To find the share of In replaced by Al at which In2AsP (Pmn2_1) has a formation energy of -0.45 eV/atom (within 0.02 eV/atom), I did a series of PET-OMat-S runs with UPET. We can run at 0, 25, 50, 75 and 100 %, but not at anything in between or beyond those.

I started at 50 %, which gave -0.38 eV/atom.

That is above the target. To see which way the value moves, a second run was needed, and at 25 % it gave -0.30 eV/atom.

Fitting a straight line to the last two runs points to about 72 %. The run at 75 %, as close to that as the settings allow, gave -0.46 eV/atom.

That falls within the tolerance, so no further runs were needed.